### Finding the share of S replaced by Te that gives PtS2 (CdI2 type) a chosen mean nearest-neighbour distance

Our task is to find the share of S replaced by Te for which the mean nearest-neighbour distance of PtS2 (CdI2 type) comes to 2.713 Å, allowing a deviation of 0.020 Å. The calculations are done with r2SCAN+D3(BJ) in the unnamed code. Only a fixed set of settings is available for the runs, namely 0, 25, 62.5, 87.5 and 100 %.

We begin at 87.5 % and obtain 2.617 Å. This is too low, and a single run does not tell us which way to go. So we make a second run, at 62.5 %, which gives 2.552 Å. Since the result moved further from the target, we switch to the other side and run at 100 %, which yields 2.700 Å. That is close enough to the target of 2.713 Å, and no further runs were needed. In total the search took three runs.